# Dependence of the mean nearest-neighbour distance of K5AgSe3 (P-62m) on biaxial strain in the (0001) plane

Sought: the biaxial strain in the (0001) plane that gives K5AgSe3 (P-62m) a mean nearest-neighbour distance of 2.966 Å ± 0.002 Å. Method: PBEsol. Program: VASP 6.6.1. Calculations are available only at -1.5, -0.75, 0, +0.75 and +1.5 %.

An initial calculation at 0 % gives 2.956 Å. It is known that stretching a crystal usually moves its atoms apart. As the value so far is too low, the search continued with +1.5 %. The result was 2.975 Å. The straight line through the previous two results meets the target at roughly +0.79 %, so the next run is at +0.75 %, the closest setting available. It gives 2.965 Å. This is within the tolerance of the target, and the search ends.